Which of 10 crystals of three elements has a mean nearest-neighbour distance of 2.12 Å, within 0.02 Å? We compute the mean nearest-neighbour distance one candidate at a time with r2SCAN+D3(BJ)+SOC in the unnamed code.

Known values of the mean atomic mass for the candidates:

```json
[
  {"candidate": "GaIn3P4 (Cm)", "mean atomic mass (u)": 67.26},
  {"candidate": "ZrHfSe4 (P-4m2)", "mean atomic mass (u)": 97.60},
  {"candidate": "Al2RuMo5 (P-4m2)", "mean atomic mass (u)": 79.35},
  {"candidate": "ScSiTe3 (P-31m)", "mean atomic mass (u)": 91.17},
  {"candidate": "WSeS (C2/m)", "mean atomic mass (u)": 98.29},
  {"candidate": "Al2WMo5 (P-4m2)", "mean atomic mass (u)": 89.69},
  {"candidate": "LaRhSi (P2_13)", "mean atomic mass (u)": 89.97},
  {"candidate": "HfMoN2 (P-6m2)", "mean atomic mass (u)": 75.61},
  {"candidate": "ZrMoN2 (P-6m2)", "mean atomic mass (u)": 53.80},
  {"candidate": "TiMoN2 (P-6m2)", "mean atomic mass (u)": 42.96}
]
```

Earlier results show that, for crystals of three elements, the mean nearest-neighbour distance is mostly larger when the mean atomic mass is higher. This guides which candidate comes next.

First up is ScSiTe3: 2.56 Å.

Too high. Next is ZrMoN2, with the lower mean atomic mass of 53.80 u, giving 2.18 Å.

A linear estimate from the last two results points to a mean atomic mass near 47.90 u, so we take TiMoN2 (42.96 u), the nearest remaining, and get 2.13 Å.

The result is within tolerance, so this is the crystal sought, and the search ends after three runs.